**Dependence of the lattice parameter a of Ni8SiGe3 (P-6m2) on the pressure**

A search was made for the pressure at which the lattice parameter a of Ni8SiGe3 (P-6m2) equals 3.9434 Å to within 0.0030 Å, using PBE as implemented in CP2K. Calculations are available only at 0, 4, 8 and 12 GPa, so the search is confined to these settings.

At 0 GPa, the initial run yields 4.0127 Å. Because pressure usually shortens the lattice parameters, a result that is too high points to the side of the range where 4 GPa lies, and the run at that setting gave 3.9880 Å. A linear estimate based on the two most recent runs places the target near 11.2 GPa, so the next calculation is made at 12 GPa, the closest available setting. It yields 3.9444 Å. This lies within the tolerance, and the search ended there.